The aim here is to find the biaxial strain in its plane at which GaTe (single layer) has a mean nearest-neighbour distance of 2.574 Å, within 0.002 Å, using SevenNet-l3i5+D3(BJ) calculations in SevenNet 0.13.0. No intermediate settings are available, as runs are limited to 0, +1.5, +3 and +6 %.

The first run, at 0 %, gives 2.566 Å. At this point the result is too low. It is known that stretching a crystal usually moves its atoms apart, so the search moves to +1.5 %, obtaining 2.573 Å. The result is close enough to 2.574 Å, and the search stops here after two runs.